Among 8 crystals of space group Cmm2, we look for one with a lattice parameter b of 6.4926 Å ± 0.0800 Å. Candidates are calculated one by one with AM05 in SIESTA 5.4.2. For all candidates, the mean atomic mass is already available:

| candidate | mean atomic mass (u) |
|---|---|
| SiGeSn2O8 | 38.8 |
| ZrSi2GeO8 | 29.0 |
| Si2GeSnO8 | 31.3 |
| HfTiV2O8 | 38.0 |
| HfSi2GeO8 | 36.3 |
| HfTiV2Se8 | 80.0 |
| Mg3CdSe2S2 | 50.9 |
| Mg3HgSe2S2 | 61.9 |

For crystals of space group Cmm2, a higher mean atomic mass has mostly gone with a larger lattice parameter b in earlier results, and the choice follows this.

For HfTiV2Se8, the first candidate, the lattice parameter b is 8.6677 Å. Since the value is too high, the next candidate has a lower mean atomic mass: SiGeSn2O8, with 38.8 u. Result: 6.4707 Å. With this result the target 6.4926 Å is met, and this crystal is the answer.